Searching among sheets that contain oxygen for a given band gap

Here the search runs over 13 sheets that contain oxygen. The aim is a band gap of 2.784 eV, within 0.100 eV, and each candidate is calculated separately with PBE+D3(BJ) in Quantum ESPRESSO.

The table below lists the mean nearest-neighbour distance of each candidate, as known from earlier calculations.

| candidate | form | mean nearest-neighbour distance (Å) |
|---|---|---|
| In2BrClO2 | 2 layers | 2.30 |
| BiIO | 3 layers | 2.69 |
| CdBiClO2 | 2 layers | 2.24 |
| Li2TeO3 | single layer | 1.90 |
| Hg2SiO4 | 2 layers | 1.75 |
| In2Cd2O5 | single layer | 2.24 |
| InClO | single layer | 2.28 |
| SnPbO2 | 4 layers | 2.28 |
| Ge2CO2 | 3 layers | 1.85 |
| Ca2CuBr2O2 | 3 layers | 2.38 |
| LiClO4 | single layer | 1.56 |
| SnO2 | 2 layers | 2.12 |
| GaInO2 | single layer | 2.04 |

The choice is guided by what earlier results show for sheets that contain oxygen: a larger mean nearest-neighbour distance usually comes with a smaller band gap.

For Ge2CO2, the first candidate, the calculation gives a band gap of 1.566 eV.

Too low. Following the rule of thumb, we choose LiClO4, whose mean nearest-neighbour distance of 1.56 Å is smaller, and find 5.887 eV.

A straight line through the last two points meets the target at a mean nearest-neighbour distance of about 1.77 Å. The nearest candidate left, Hg2SiO4 with 1.75 Å, gives 2.738 eV.

With this, the crystal that matches the target of 2.784 eV has been found.